### A target minimum direct gap among crystals of three elements

Which of 12 crystals of three elements has a minimum direct gap of 0.70 eV, within 0.10 eV? We calculate the minimum direct gap candidate by candidate with PBE+rVV10L in VASP.

We take the mean nearest-neighbour distance of each candidate from earlier calculations and collect it in the table below.

```
candidate         structure  mean nearest-neighbour distance (Å)
PtSnS4                 P3m1                                 2.49
ZnHF           half-Heusler                                 2.14
Si5PbN8               F-43m                                 1.87
Ca3BN3               P4/mmm                                 1.90
LuNbO4                P-4m2                                 2.08
SiGeO4                F-43m                                 1.64
Si3GeO8                C2/m                                 1.79
TiSn2S6               P-3m1                                 2.54
CdHF           half-Heusler                                 2.32
Sn2SeS               P2_1/m                                 2.70
HfPbO3     cubic perovskite                                 2.24
SrZn2N2               P-3m1                                 2.25
```

Among crystals of three elements, a larger mean nearest-neighbour distance has mostly gone together with a smaller minimum direct gap in earlier results, and the search makes use of this.

1. Candidate one is LuNbO4, which yields 1.98 eV.
2. Since the result is too high, we go to a larger mean nearest-neighbour distance: PtSnS4, at 2.49 Å, gives 1.51 eV.
3. The result lies above the target. We move to a larger mean nearest-neighbour distance and choose Sn2SeS (2.70 Å), which yields 0.76 eV.

With its value inside the tolerance around the target of 0.70 eV, this crystal completes the search after three runs.